The aim is to identify which of 11 crystals that contain tellurium has a bulk modulus of 28.4 GPa, within 2.0 GPa. The bulk modulus is calculated for one candidate at a time with PBEsol in VASP.

The table below lists the mean nearest-neighbour distance of the candidates, as determined in earlier calculations.

| candidate | structure | mean nearest-neighbour distance (Å) |
|---|---|---|
| Zn3TeS2 | I-4m2 | 2.391 |
| AuIrTe2 | R-3m | 2.591 |
| CdPbTe2 | Pmn2_1 | 3.022 |
| AlCuTe2 | P3m1 | 2.550 |
| Ca3PbTe4 | Pm-3m | 3.176 |
| AlAgTeSe | I2_12_12_1 | 2.527 |
| ZnBeTe2 | P-4m2 | 2.496 |
| TiWTe8 | P422 | 2.816 |
| InTlTe5 | I-4 | 2.870 |
| Li2Te | antifluorite | 2.792 |
| AlGaTeS2 | P4_3 | 2.338 |

The choice of candidates is guided by earlier results for crystals that contain tellurium, in which a larger mean nearest-neighbour distance mostly goes with a lower bulk modulus.

1. AlCuTe2 was calculated first and yielded 55.0 GPa.
2. As the last result is too high, InTlTe5, with a larger mean nearest-neighbour distance (2.870 Å), was calculated next and gave 19.4 GPa.
3. A linear estimate from the last two points places the target near a mean nearest-neighbour distance of 2.789 Å. The closest remaining candidate is Li2Te, at 2.792 Å, which yielded 27.5 GPa.

This is within the tolerance of the target, so this crystal is the one sought, and the search was ended after three runs.